Matching a wanted Sommerfeld coefficient within crystals of space group I4/mmm

We search 11 crystals of space group I4/mmm for a Sommerfeld coefficient of 26.926 mJ/(K²·mol of atoms), allowing 0.900 mJ/(K²·mol of atoms). The Sommerfeld coefficient of each candidate is computed separately with PBEsol+DMFT in w2dynamics. Before these calculations, all structures were relaxed with a different method, r2SCAN. The DMFT results are for the paramagnetic state at 600 K. Below is the quasiparticle mass enhancement of each candidate, as obtained in earlier calculations.

```
candidate,mass enhancement
CuPd2,1.1
Nb2V,1.3
CoGe2,1.3
Co2Ni5Pt,3.0
TiTaGe,1.1
NbPb2O4,1.1
Nb2Ru,1.2
Al3Fe4,3.7
Al4Co2RhRu,1.3
Cr4Al3,1.6
In8CoCuPd2,1.2
```

In earlier results for crystals of space group I4/mmm, the quasiparticle mass enhancement and the Sommerfeld coefficient mostly rose together, with a larger quasiparticle mass enhancement matching a larger Sommerfeld coefficient. This informs which candidate comes next. We begin with Cr4Al3, which gives 4.578 mJ/(K²·mol of atoms). Since the value is below the target, we turn to Al3Fe4, with a larger quasiparticle mass enhancement of 3.7. It returns 27.075 mJ/(K²·mol of atoms). With this, the crystal that was looked for is found.